At which biaxial strain in its plane does the mean nearest-neighbour distance of ZrSnSe4 (single layer) reach 2.6794 Å, within 0.0006 Å? Calculations with PBEsol in VASP answer this. Each run must use one of the following settings: -1, -0.5, 0, +0.5 and +1 %.

The first run, at -1 %, gives 2.6780 Å.
With the value too low, the search moves toward -0.5 % because stretching a crystal usually moves its atoms apart. That run gives 2.6810 Å.
The target 2.6794 Å lies between the results for the neighbouring settings -1 % and -0.5 %, but neither is within the tolerance. The closest is -1 %, with 2.6780 Å. A straight line between the two results reaches the target at about -0.77 %.